The minimum direct gap of BiSbTe2Se (single layer) is to be brought to 1.25 eV, within 0.01 eV, by choice of the biaxial strain in its plane. Runs at several settings are calculated with r2SCAN+D3(BJ) in VASP. The calculations were done on structures that had previously been relaxed with PBEsol. The runs are restricted to 0, +1, +2 and +4 %.

The search is started at +4 %, where 1.09 eV results. Too low a value was returned by the first run, made at an extreme setting. This left settings on a single side, of which +1 % was taken next. It gave 1.21 eV. About 0.0 % is obtained as a linear estimate from the last two runs. 0 % is the nearest setting available, and 1.25 eV is found there. The result lies close enough to the target, and no further runs are needed. In total, three runs were made.